We want the volume per atom of TiAg (P4/nmm) to come to 17.560 Å³, within 0.020 Å³, by changing the biaxial strain in the (001) plane. Calculations with PBE in VASP show when it does. Only the settings -0.75, 0, +0.75 and +1.5 % are available for runs.

Start with -0.75 %: the result is 17.336 Å³.

The value is too low. Since stretching a crystal usually gives it more volume, the next setting to try is +0.75 %, which gives 17.567 Å³. That is close enough to 17.560 Å³, so we stop.